For CaS (rock salt), the share of S replaced by Te giving a volume per atom of 22.52 Å³ within 0.40 Å³ is sought by calculation (PET-OMAD-S, UPET). Available settings for the runs: 0, 25, 50, 75 and 100 %. No other values can be run.

Initial setting 75 %. Result: 29.06 Å³. Above target. To find the direction, a second run at 50 %: 26.97 Å³. Still short of the target. Next run further on, at 25 %: 24.75 Å³. Not yet far enough. Continuing in the same direction to 0 % gives 22.34 Å³. The run at 0 % gives 22.34 Å³, which meets the target. Runs made: four runs.